Which of 12 crystals that contain aluminium has a minimum direct gap of 1.0 eV, within 0.1 eV? We calculate the minimum direct gap one candidate at a time with r2SCAN in VASP. The calculations start from structures already relaxed with PBE.

The candidates and their known mean atomic masses:

```
candidate           mean atomic mass (u)
Al2Ga2SbAs3 (Cm)                    67.5
AlInO3 (R32)                        38.0
YScAlN3 (I4mm)                      33.8
AlIn3Sb4 (R3m)                     107.3
Ca2NbAlO6 (P4/mmm)                  29.6
AlIn4As2P3 (R3m)                    72.9
Sc2AlGaIn2N6 (Pm)                   41.7
La2YAlO6 (P4/mmm)                   49.0
AlFe2BiO6 (R3)                      44.4
Al3SbAs2 (I-4m2)                    58.8
Mg4NbAlO8 (I-4)                     24.7
La2AlCoO6 (P4/mmm)                  46.0
```

Among crystals that contain aluminium, a higher mean atomic mass mostly goes with a smaller minimum direct gap, according to earlier results. This guides our choice of candidates.

The search begins with Mg4NbAlO8 and obtains 4.1 eV. That is too high, so we take a crystal with a higher mean atomic mass: AlIn3Sb4, with 107.3 u. It gives 0.2 eV. Too low, so we turn to a lower mean atomic mass and pick AlIn4As2P3 (72.9 u). The result is 0.7 eV. Fitting a straight line to the last two results places the target at a mean atomic mass of about 52.3 u. La2YAlO6, at 49.0 u, is the closest of those left, and its result is 2.3 eV. A linear estimate from the last two results suggests a mean atomic mass of roughly 68.4 u. The closest remaining candidate is Al2Ga2SbAs3 (67.5 u), which yields 0.9 eV. The result satisfies the target 1.0 eV, so the search ends here. It takes five runs.